## Finding a wanted maximum zone-centre phonon frequency without LO shift among crystals that contain tin

Among 14 crystals that contain tin, one is sought whose maximum zone-centre phonon frequency without LO shift equals 588.0 cm⁻¹ within 30.0 cm⁻¹. Each candidate is calculated in turn with r2SCAN in the unnamed plane-wave code.

Before the search, the mean atomic mass of all candidates is known. The values are given below.

```
candidate             mean atomic mass (u)
MgAuSn (P6_3mc)                      113.3
Fe2RuSn (F-43m)                       82.9
CuAgSn2 (P-3m1)                      102.2
InAgAuSn (P3m1)                      134.6
Sn3N4 (Fd-3m)                         58.9
NbSn3S8 (R-3m)                        58.8
ZrSnO3 (R3m)                          51.6
HfTiSn2O6 (I4mm)                      56.0
Zn2Sn (antifluorite)                  83.2
AgAuSn2 (P-3m1)                      135.6
HfSnO4 (Pmma)                         60.2
GaAgSnS4 (I-4)                        60.6
ZnSnPF (P4/mmm)                       58.5
SnPb2S3 (Immm)                       104.9
```

Earlier results for crystals that contain tin indicate that the mean atomic mass and the maximum zone-centre phonon frequency without LO shift mostly move in opposite directions. Candidates with a higher mean atomic mass are therefore expected to have a lower maximum zone-centre phonon frequency without LO shift. For the first candidate, MgAuSn, the calculated maximum zone-centre phonon frequency without LO shift is 219.9 cm⁻¹. The value falls short of the target. The next choice is Fe2RuSn, which has a lower mean atomic mass of 82.9 u, and the calculation gives 234.0 cm⁻¹. The result lies below the target, so the search turns to ZrSnO3, whose mean atomic mass of 51.6 u is lower. Its calculated value is 587.5 cm⁻¹. This crystal meets the target of 588.0 cm⁻¹ within the tolerance, and the search ends after three runs.